**Search over biaxial strain in the (001) plane for a target mean nearest-neighbour distance in WMoO6 (P4/nmm)**

This search aimed to find the biaxial strain in the (001) plane that brings the mean nearest-neighbour distance of WMoO6 (P4/nmm) to 1.8478 Å, within 0.0030 Å. All runs used PBEsol in VASP. The possible settings were -3, -1.5, 0, +1.5 and +3 %, and runs were restricted to these.

The search began at 0 %. The result was 1.8154 Å. Because stretching a crystal usually moves its atoms apart and the last result was too low, the next setting followed directly: +3 %. Its run gave 1.8482 Å. That result met the target of 1.8478 Å, and no further runs were made.